## Results of the ionisation energy search over sheets that contain lead

Among 10 sheets that contain lead, I looked for one with an ionisation energy of 5.0 eV, within 0.1 eV, calculating one at a time with LDA in Quantum ESPRESSO. For the geometries, I used structures relaxed with rev-vdW-DF2. Earlier calculations already give the band gap of every candidate, listed below.

| candidate | form | band gap (eV) |
|---|---|---|
| PbI2 | 3 layers | 2.165 |
| GePbO2 | 2 layers | 1.903 |
| CdPbBr4 | 2 layers | 2.578 |
| PbHClO | 2 layers | 2.784 |
| PbSb2Te4 | 2 layers | 0.359 |
| PbSe | 4 layers | 0.812 |
| PbO | 5 layers | 1.461 |
| Pb2TeSe | single layer | 0.800 |
| PbIF | 2 layers | 1.901 |
| SnPbO2 | 4 layers | 0.859 |

Earlier results for sheets that contain lead show that those with a larger band gap mostly have a higher ionisation energy as well, so I used that to guide the choice.

The first candidate was PbSe, and its ionisation energy came out as 4.7 eV. Too low, so I picked SnPbO2, whose band gap of 0.859 eV is larger. Its result was 5.0 eV. That matches the target of 5.0 eV, so the search among the crystals ended here after two runs.